Which of 11 point defects in crystals that contain selenium reaches a change in volume per atom of 1.2 %, within 0.1 %? Candidates are calculated one after another with rev-vdW-DF2 in VASP.

Earlier calculations give the distance to the site's neighbours for each candidate:

```
candidate    crystal structure                                                                 defect  mean distance to neighbours (Å)
WMoTe2Se2                 P3m1  Sb-doped, +2.25% biaxial strain in the (0001) plane, cell of 24 atoms                             2.87
Pt3Te2Se2S2               P3m1                                              N-doped, cell of 36 atoms                             2.22
Ga4TeSe3                P6_3mc                                                               4.17% Ge                             2.58
Ge4TeSe2S                   Pm                                                               12.5% Sb                             2.77
TaMo3Se4S4                P3m1                                                               8.33% As                             2.55
WSeS                     P-6m2                                             Fe-doped, cell of 24 atoms                             2.36
ZrTiSeS3                  P3m1                                             Sb-doped, cell of 24 atoms                             2.60
Pd2Se3S                   P2_1                                              I-doped, cell of 24 atoms                             2.73
ZrHfSe4                  P-3m1                                                               4.17% Sb                             2.89
PdPtSe4                 P2_1/c                                              I-doped, cell of 24 atoms                             2.79
Ta3MoSe8                    Cm                                                                6.25% P                             2.45
```

Among point defects in crystals that contain selenium, a larger distance to the site's neighbours has mostly gone with a larger change in volume per atom in earlier results. The search uses this to choose candidates.

Starting with I-doped PdPtSe4, the calculated change in volume per atom is 1.9 %. The result is above target. Next is Sb-doped ZrTiSeS3, with a smaller distance to the site's neighbours of 2.60 Å, giving 1.8 %. The value is too high. Ta3MoSe8 with 6.25% P, whose distance to the site's neighbours is smaller at 2.45 Å, gives -0.6 %. A straight line through the last two results puts the target at a distance to the site's neighbours of about 2.56 Å. Closest among those left is TaMo3Se4S4 with 8.33% As (2.55 Å), which gives -0.5 %. To raise the value, Ga4TeSe3 with 4.17% Ge (distance to the site's neighbours 2.58 Å, so larger) is tried: 0.3 %. The search rule, applied to the data collected, narrows the required distance to the site's neighbours to between 2.58 Å and 2.60 Å. None of the candidates still untested lies inside these limits. Sb-doped ZrTiSeS3 came closest, with 1.8 %. The search is therefore stopped without a crystal that meets the target of 1.2 %.